In-plane stress of CaSnBi2O6 (R-3) as a function of biaxial strain in the (0001) plane

The in-plane stress of CaSnBi2O6 (R-3) was to be brought to 1.55 GPa, within 0.30 GPa, by choice of the biaxial strain in the (0001) plane. The runs used PBE in GPAW 26.7.0. No runs were possible between or beyond the listed settings, which were -1.5, -0.75, +0.75 and +1.5 %.

The run at +1.5 % came first and gave 2.60 GPa.

So far the value had been too high. It is known that more stretching needs more tensile stress. On that basis -0.75 % was chosen next, and it gave -1.47 GPa.

A linear estimate from the last two runs put the target at about +0.92 %. The run was made at +0.75 %, the nearest available, and gave 1.35 GPa.

This was close enough to 1.55 GPa, and the search was closed after three runs.